We search 8 sheets that contain selenium for an energy above the bulk of 0.51 J/m² within 0.01 J/m², computing one candidate at a time with PBE+D3(BJ) in CP2K 2026.2. For each candidate we already know the mean nearest-neighbour distance from previous calculations, as the table shows.

| candidate | form | mean nearest-neighbour distance (Å) |
|---|---|---|
| Sb4Te4SeS | 2 layers | 2.924 |
| Bi2Sb2Te3Se3 | single layer | 2.952 |
| BiSbTe2Se | 3 layers | 3.017 |
| GeSeS | 3 layers | 2.491 |
| InSe | 2 layers | 2.670 |
| Al2TeSe | 4 layers | 2.551 |
| GaIn3Te2Se2 | 2 layers | 2.668 |
| Sb2TeSe2 | 2 layers | 2.895 |

We pick candidates with a simple rule that holds for sheets that contain selenium: a larger mean nearest-neighbour distance usually comes with a higher energy above the bulk.

First you compute Bi2Sb2Te3Se3 and get 0.54 J/m². To bring the value down, you take Sb2TeSe2, with a smaller mean nearest-neighbour distance (2.895 Å), and obtain 0.51 J/m². Sb2TeSe2 meets the target with 0.51 J/m², after two runs.